## Biaxial strain in the (0001) plane as a control on the mean nearest-neighbour distance of Si3Ge2C5 (P3m1)

We ask at which biaxial strain in the (0001) plane the mean nearest-neighbour distance of Si3Ge2C5 (P3m1) reaches 1.917 Å, within 0.002 Å, and answer with PBE calculations in GPAW 26.7.0. We restrict the search to -3, -1.5, 0, +1.5 and +3 %, since these are the only settings at which a run is possible.

A first calculation at −1.5 % gives 1.910 Å.

So far the result is too low. We know that stretching a crystal usually moves its atoms apart. This points us to 0 %, and the run there gives 1.921 Å.

We find no setting within the tolerance. The results for −1.5 % and 0 % enclose the target, 1.917 Å, and 0 % lies closest at 1.921 Å. Drawing a straight line between the two, we estimate the target at about −0.5 %.